Out of 13 crystals that contain tantalum, we want the one with a longitudinal speed of sound of 5.291 km/s, within 0.070 km/s. Calculations use SevenNet-0 in SevenNet 0.13.0 and treat one candidate at a time. Before starting, it helps to collect what earlier calculations tell us about the mean nearest-neighbour distance of each candidate:

| candidate | mean nearest-neighbour distance (Å) |
|---|---|
| Sr2TaBiO6 (R-3) | 2.148 |
| TaNbRuO6 (C2/m) | 1.984 |
| HfTa2V4N7 (C2/m) | 2.076 |
| TiTaVN3 (P-6) | 2.033 |
| Hf2TaWC4 (C2/m) | 2.238 |
| Ta2SO4 (C2/m) | 1.983 |
| TaNbN2 (P3m1) | 1.962 |
| Sc2TaNbO8 (C2) | 1.959 |
| TiTaW2 (P4/mmm) | 2.779 |
| ScTaO4 (Pc) | 2.004 |
| Ta3Sb (Pm-3n) | 2.729 |
| Y2TaP3O (Immm) | 2.422 |
| TaNbMn4 (F-43m) | 2.551 |

Earlier results for crystals that contain tantalum show that those with a larger mean nearest-neighbour distance mostly have a lower longitudinal speed of sound. We use this to decide which candidate to try next.

Our first candidate, Ta3Sb, gives 4.676 km/s. With the value too low, the next choice is TaNbMn4, which has a smaller mean nearest-neighbour distance of 2.551 Å and gives 4.738 km/s. The result is below target, so Y2TaP3O, with a smaller mean nearest-neighbour distance of 2.422 Å, is next. It gives 5.325 km/s. This crystal matches the target of 5.291 km/s, and the search ends after three runs.